Screening crystals that contain fluorine by minimum direct gap

Target: a minimum direct gap of 7.25 eV, within 0.30 eV. The candidates are 12 crystals that contain fluorine. Their minimum direct gap is calculated one by one with HSE06 in VASP. Before these calculations, the structures had been relaxed with r2SCAN.

The mean atomic mass needs no calculation here. The known values are listed below.

| candidate | mean atomic mass (u) |
|---|---|
| Na3TlF6 (Fm-3m) | 38.73 |
| Ba2CdSe2F2 (P-4m2) | 83.29 |
| KBe2BO3F2 (R-3c) | 17.10 |
| Tl2SnF6 (Fm-3m) | 71.27 |
| MnNF (Pmn2_1) | 29.31 |
| Cs2PtH3F3 (Fmm2) | 57.88 |
| PbF3 (Fm-3m) | 66.05 |
| Li2TiF6 (P4_2/mnm) | 19.53 |
| BeF2 (P6_222) | 15.67 |
| K2NaRhF6 (Fm-3m) | 31.81 |
| KMgF3 (cubic perovskite) | 24.08 |
| Ca3PbF8 (Pm-3m) | 39.95 |

Earlier results cover crystals that contain fluorine. In them, a smaller minimum direct gap usually accompanies a higher mean atomic mass. That trend guides which candidate comes next.

Ba2CdSe2F2 is calculated first. Its minimum direct gap is 2.90 eV. Too low. The next pick is Ca3PbF8, whose mean atomic mass is lower, at 39.95 u. The result is 7.09 eV. This crystal is the one sought. The search ends.